The aim is to identify which of 12 cadmium-doped crystals that contain oxygen has a change in volume per atom of 1.7 %, within 0.1 %. The change in volume per atom is calculated for one candidate at a time, using PBE in VASP 6.6.1. Earlier calculations provide the distance to the site's neighbours for every candidate, as summarised in the following table.

```
candidate  crystal structure                      defect  mean distance to neighbours (Å)
ScAlO3                   R3c  Cd-doped, cell of 40 atoms                           2.2308
AlGa3O6                   R3  Cd-doped, cell of 40 atoms                           2.2175
AlFeBi2O6                 R3  Cd-doped, cell of 30 atoms                           2.3944
LiAg2AsO4              I-42m  Cd-doped, cell of 32 atoms                           2.3181
Al2O3                   R-3c  Cd-doped, cell of 40 atoms                           2.1906
Mg4SiSnO8              F-43m  Cd-doped, cell of 28 atoms                           2.2689
Li2TaNbO6                 R3  Cd-doped, cell of 40 atoms                           2.3629
Li2ZrTeO6                 R3  Cd-doped, cell of 40 atoms                           2.1731
GaFe3O6                   R3  Cd-doped, cell of 40 atoms                           2.2738
InCuO2                  R-3m  Cd-doped, cell of 28 atoms                           2.1373
MgZnO2                  P3m1  Cd-doped, cell of 32 atoms                           2.1881
AlGaO3                   R3c  Cd-doped, cell of 40 atoms                           2.2324
```

For cadmium-doped crystals that contain oxygen, previous results indicate that the change in volume per atom is mostly smaller where the distance to the site's neighbours is larger. The next candidate is chosen on this basis.

For Cd-doped AlGaO3, the first crystal considered, the calculation gives 2.2 %. The target has been exceeded, which calls for a larger distance to the site's neighbours. The next candidate is Cd-doped Mg4SiSnO8, with 2.2689 Å, and the result is 3.3 %. Against the expected trend, Cd-doped Mg4SiSnO8 lies further from the target than before. The distance to the site's neighbours evidently does not determine the result alone, and the search proceeds. As the result is too high, a candidate with a larger distance to the site's neighbours is taken next. For Cd-doped LiAg2AsO4 (2.3181 Å), the calculation gives 0.8 %. A linear estimate from the two most recent results puts the target near a distance to the site's neighbours of 2.3004 Å. The nearest remaining candidate is Cd-doped GaFe3O6 (2.2738 Å), which yields 1.7 %. The value agrees with the target of 1.7 % within the tolerance, so this crystal is the one being looked for.